We have 14 crystals that contain vanadium and want one with a heat capacity at 300 K of 19.28 J/(K·mol of atoms), give or take 0.30 J/(K·mol of atoms). The heat capacity at 300 K is obtained from PET-OMAD-S calculations in UPET, for one candidate after another. The table below gives the known mean atomic mass of each candidate.

| candidate | mean atomic mass (u) |
|---|---|
| V2Sn (I4/mmm) | 73.53 |
| V2MoB6 (R-3m) | 29.19 |
| VInO4 (Cmcm) | 38.29 |
| TiV2B6 (R-3m) | 23.85 |
| ZrV2B6 (R-3m) | 28.66 |
| V2Al (I4/mmm) | 42.96 |
| LuVO4 (I4_1/amd) | 48.32 |
| V2C (CdI2 type) | 37.96 |
| TaV3 (Fm-3m) | 83.44 |
| ScVO4 (Cmcm) | 26.65 |
| VW (CsCl type) | 117.39 |
| NbVIr6 (Fm-3m) | 162.15 |
| V3Mo (Fm-3m) | 62.19 |
| VZn3 (Cu3Au type) | 61.77 |

We choose with a rule drawn from earlier results for crystals that contain vanadium: a higher mean atomic mass mostly means a higher heat capacity at 300 K.

We start with V2C, whose heat capacity at 300 K comes out as 18.22 J/(K·mol of atoms).

Too low. The next candidate, LuVO4, has a higher mean atomic mass (48.32 u) and gives 19.22 J/(K·mol of atoms).

Since the result lies within the tolerance, this is the crystal sought and no further candidates need checking.